**How to tune the in-plane stress of Ba2SrTi3O9 (Pm) through the biaxial strain in the (001) plane**

Our goal is an in-plane stress of 4.700 GPa for Ba2SrTi3O9 (Pm), within 0.600 GPa, and the setting we can change is the biaxial strain in the (001) plane. We find it by running PBEsol calculations in GPAW. Only the following settings are open to us for calculations: -2.4, -1.2, +1.2 and +2.4 %. Any answer must come from one of these.

The search starts at -2.4 %, where the result is -6.723 GPa.

The value so far is too low. We know that more stretching needs more tensile stress, so the next setting should lie on the side this points to. We try +1.2 %, which gives 2.435 GPa.

A straight line through the last two runs reaches the target at about +2.1 %. The nearest setting available is +2.4 %, and it gives 4.880 GPa.

That result lies within the tolerance, and we can stop here. The search took three runs.

To keep track of the steps, all runs are collected here in the order they were carried out.

```
strain (%),in-plane stress (GPa)
-2.4,-6.723
1.2,2.435
2.4,4.880
```